This search looks among 10 crystals that contain indium for one with a density of 5.781 g/cm³, within 0.200 g/cm³. Candidates are calculated one by one with PET-MAD-S 1.6 in UPET. For each candidate, the known mean atomic mass is shown in the table.

| candidate | structure | mean atomic mass (u) |
|---|---|---|
| InTl | R-3m | 160 |
| InAu3Sn4 | P-3m1 | 148 |
| In2O3 | C2/m | 56 |
| GaInBiSb | P3m1 | 129 |
| AlGaInBSb4 | Cm | 89 |
| In4TeS3 | Pm | 85 |
| Ga2In4Sb3As3 | Cm | 99 |
| GaIn4Sb5 | Cm | 114 |
| GaInTe2 | I222 | 110 |
| InP | wurtzite | 73 |

We choose candidates using a trend in earlier results for crystals that contain indium. In these, the density is mostly higher when the mean atomic mass is higher.

We start with In4TeS3, which gives 5.264 g/cm³.

Too low. A crystal with a higher mean atomic mass is next. AlGaInBSb4 has 89 u and gives 5.353 g/cm³.

Since the value is too low, we move to a higher mean atomic mass. The candidate is Ga2In4Sb3As3 (99 u), which gives 5.560 g/cm³.

Joining the last two results by a straight line points to a mean atomic mass near 110 u. GaInTe2 is nearest among those left, with 110 u, and gives 5.896 g/cm³.

With 5.896 g/cm³, GaInTe2 meets the target. In total, four runs were made.